**Matching a target mean nearest-neighbour distance within crystals that contain vanadium**

Which of 11 crystals that contain vanadium has a mean nearest-neighbour distance of 2.6181 Å, within 0.0300 Å? Mean nearest-neighbour distance is calculated one candidate at a time with AM05 in SIESTA. Mean atomic mass, already known, for each candidate:

\begin{tabular}{lr}
\hline
candidate & mean atomic mass (u) \\
\hline
NbVZnCdO7 (P1) & 39 \\
VSnO4 (I4\_1md) & 39 \\
ZrTiVSi3 (Amm2) & 46 \\
TaVO4 (P-4m2) & 49 \\
ScV2N2Cl (P-6m2) & 35 \\
VW (CsCl type) & 117 \\
VCoSi (half-Heusler) & 46 \\
HfTiV2Se8 (Cmm2) & 80 \\
VCrP8 (C2) & 35 \\
V2O5 (Cmmm) & 26 \\
VH (rock salt) & 26 \\
\hline
\end{tabular}

In earlier results for crystals that contain vanadium, the mean nearest-neighbour distance is mostly larger when the mean atomic mass is higher. This is used to pick candidates.

Beginning with VCrP8, the result is 2.2300 Å. The value lies below the target, and a candidate with a higher mean atomic mass is taken: HfTiV2Se8 (80 u), which gives 2.4533 Å. The last two results, joined by a straight line, reach the target at a mean atomic mass of approximately 113 u. The next candidate is therefore VW (117 u), giving 2.6451 Å. This crystal meets the target of 2.6181 Å within tolerance. Search ends.